## Search among sheets that contain carbon for a specified density of states near the Fermi level

This entry records the search for a crystal, among 13 sheets that contain carbon, with a density of states near the Fermi level of 0.14 states/eV per atom, within 0.01 states/eV per atom. The density of states near the Fermi level is calculated with rev-vdW-DF2 in VASP, one candidate at a time.

Previous calculations give the following values of the mean nearest-neighbour distance for the candidates.

```
candidate           form  mean nearest-neighbour distance (Å)
VInGeC          3 layers                                 2.32
LiC12           3 layers                                 1.50
Si4Ge2SnC3  single layer                                 2.04
Ti2Te2C     single layer                                 2.38
SiPb3C2         2 layers                                 2.26
Si2Pb3C3        2 layers                                 2.05
Si4SnPbC4       2 layers                                 2.03
Ge2C3       single layer                                 1.81
SiSnPbC     single layer                                 2.21
Nb2CS2          2 layers                                 2.34
Pb3SeC          2 layers                                 2.67
Si2SnC3         2 layers                                 1.84
B2TeC           4 layers                                 1.79
```

In earlier results for sheets that contain carbon, those with a larger mean nearest-neighbour distance have, for the most part, a higher density of states near the Fermi level. The selection of candidates takes this into account. Ti2Te2C is taken as the starting candidate, and its density of states near the Fermi level is found to be 0.88 states/eV per atom. Too high, so LiC12 is tried next, with a smaller mean nearest-neighbour distance of 1.50 Å. Its result is 0.14 states/eV per atom. With this result inside the tolerance, the crystal sought has been found after two runs.